**Finding a crystal with a required longitudinal speed of sound among crystals that contain scandium**

We wish to identify which of 12 crystals that contain scandium comes within 0.2 km/s of a longitudinal speed of sound of 5.4 km/s. Each candidate is calculated separately in SevenNet with SevenNet-l3i5. For every candidate the mean atomic mass is already known, as listed in the following table.

| candidate | structure | mean atomic mass (u) |
|---|---|---|
| LaScTaNbO8 | Cm | 48.8 |
| La3ScO6 | R3 | 55.8 |
| Sc3Tl | Cu3Au type | 84.8 |
| LaScAu2O4 | C2/m | 80.2 |
| Sc5Al2N7 | C2/m | 26.9 |
| YSc2In2N5 | P1 | 47.8 |
| CaScAl4 | Pmma | 32.2 |
| Sc2GaInO6 | P-6m2 | 37.0 |
| ScAlO3 | R32 | 24.0 |
| ScAlGaN3 | Cm | 30.6 |
| Sc2GaInS6 | R3 | 46.7 |
| Sc2Al2InN5 | C2/m | 32.9 |

To choose among the candidates, we can draw on earlier results for crystals that contain scandium. In these, crystals with a higher mean atomic mass mostly have a lower longitudinal speed of sound.

A first calculation is made for Sc2Al2InN5. The result is 7.9 km/s. The result exceeds the target. Following the rule of thumb, we move to a higher mean atomic mass and calculate La3ScO6, whose mean atomic mass is 55.8 u. The result is 5.4 km/s. With this result we have found the crystal we were looking for, and no further candidates need to be examined.